The volume per atom of TiBe (CsCl type) as a function of share of Be replaced by Ga

Using GPAW with PBEsol, we search for the share of Be replaced by Ga giving TiBe (CsCl type) a volume per atom of 12.36 Å³, within 0.20 Å³. The available settings are 0, 33.3, 66.7 and 100 %, and runs are limited to these.

We start at 66.7 % and obtain 14.42 Å³. The value is above the target. With only one point, the direction is unclear, so we try 100 % and get 15.36 Å³. Wrong direction. We switch to 33.3 % on the other side and get 13.39 Å³. Still short of the target, though in the right direction, we continue to 0 % and get 12.31 Å³. The target of 12.36 Å³ is thus met within the tolerance after four runs. By interpolation, the setting for exactly 12.36 Å³ is about 1.5 %.

The runs described above are listed below in the order they were made.

| share replaced (%) | volume per atom (Å³) |
|---|---|
| 66.7 | 14.42 |
| 100 | 15.36 |
| 33.3 | 13.39 |
| 0 | 12.31 |